Our task is to find the thickness of a film with (110) faces that brings the minimum direct gap of AlP (zinc blende) to 1.1 eV, within 0.1 eV. Each trial is a calculation with HSE03, run in VASP 6.6.1. The atomic positions and cell shapes had already been relaxed with r2SCAN. The present calculations start from those structures. The available settings are limited to 5.8, 9.7, 13.5 and 17.4 Å. Other settings cannot be computed.

The search begins at 9.7 Å, and this run gives 1.8 eV. The result is too high, but one point alone does not show the direction. A second run at 17.4 Å gives 2.1 eV. That step took us away from the target. We turn around and try 5.8 Å, obtaining 1.1 eV. This meets the target of 1.1 eV within the tolerance. The search took three runs.